This brief looks among 14 crystals that contain magnesium for one with a band gap of 1.115 eV, with a tolerance of 0.080 eV. Runs use PBE in VASP, one candidate at a time.

Earlier calculations supply the following formation energies for the candidates.

| candidate | structure | formation energy (eV/atom) |
|---|---|---|
| Mg2CuAg | P4/mmm | −0.1692 |
| MgSnTe2 | P4/mmm | −0.5133 |
| MgSnPb4Se5S | Pm | −0.6307 |
| MgZn5Sb4 | P-42m | 0.0663 |
| Mg2ZnHgO4 | Amm2 | −1.6806 |
| MgV2SnO8 | Amm2 | −1.9750 |
| MgZn2CdS4 | P-42m | −0.9005 |
| MgCO3 | R-3c | −2.0734 |
| Mg3ZnCoO5 | Imm2 | −2.0105 |
| Mg2Zn5O7 | R3m | −1.7784 |
| Mg6CdTe5Se2 | R3m | −0.9018 |
| MgCo3O4 | Cm | −1.1544 |
| Mg3Hg5O8 | Pm | −1.0839 |
| Mg2GaInO5 | P6_3/mmc | −2.1689 |

Within crystals that contain magnesium, earlier results link a higher formation energy to a smaller band gap in most cases. I let this steer the search.

I start with Mg3Hg5O8, which gives 0.000 eV. The result is below the target. Next is Mg2Zn5O7, whose formation energy is lower at −1.7784 eV/atom. It gives 1.079 eV. The search ends with Mg2Zn5O7, at 1.079 eV, after two runs.